# The share of Cu replaced by Cd at which Al2Cu (I4/mcm) reaches a target lattice parameter c

We want to find the share of Cu replaced by Cd at which the lattice parameter c of Al2Cu (I4/mcm) reaches 4.964 Å, within 0.009 Å. We answer this with calculations using PBEsol in the unnamed code. The runs are limited to 0, 6.25, 12.5 and 25 %.

The first run is at 6.25 %. It gives 4.811 Å. That is too low. To find out which way to go, we make a second run at 25 %. The result is 4.960 Å. So the target of 4.964 Å is met within the tolerance. It took two runs.